We look for a crystal among 11 crystals of four elements whose effective hole mass is 1.75 mₑ, within 0.06 mₑ. The effective hole mass is calculated with PBE, using Quantum ESPRESSO, for one candidate after the other. The table below collects the minimum direct gap of the candidates, taken from earlier calculations.

```
candidate           minimum direct gap (eV)
Zr2SiGeO8 (Cmm2)                        2.5
SrCaZr2O6 (Cmmm)                        3.4
BaSrCl2F2 (Imma)                        5.7
La3Ge2N3O4 (I-4m2)                      0.9
ScAl2In2N5 (R3m)                        1.1
LaLu2YO6 (P4/mmm)                       2.1
TaAlPb2O6 (P4/mmm)                      1.6
NbPbAsO6 (P312)                         1.3
Li2MgSi2O6 (R-3)                        3.8
Si2GeSnO8 (Pmmm)                        1.9
LiYSO (P3m1)                            2.6
```

Among crystals of four elements, earlier results suggest that the effective hole mass is mostly larger when the minimum direct gap is larger. The search makes use of this trend.

The first candidate is NbPbAsO6, with an effective hole mass of 0.64 mₑ. That is too low. Moving to a larger minimum direct gap, we take Li2MgSi2O6, whose minimum direct gap is 3.8 eV. Its result is 2.78 mₑ. The linear estimate from the last two results is a minimum direct gap of about 2.6 eV. The closest remaining candidate is LiYSO, with 2.6 eV, and it yields 0.86 mₑ. From a linear estimate, a minimum direct gap of about 3.2 eV should hit the target. Of the remaining crystals, SrCaZr2O6 is closest at 3.4 eV, and its result is 1.30 mₑ. The search ends without finding the crystal. As the rule guiding the search and the results so far suggest, its minimum direct gap should be between 3.4 eV and 3.8 eV. No candidate that has not yet been tried lies in this interval. Of the crystals computed, SrCaZr2O6 gave the closest value, 1.30 mₑ.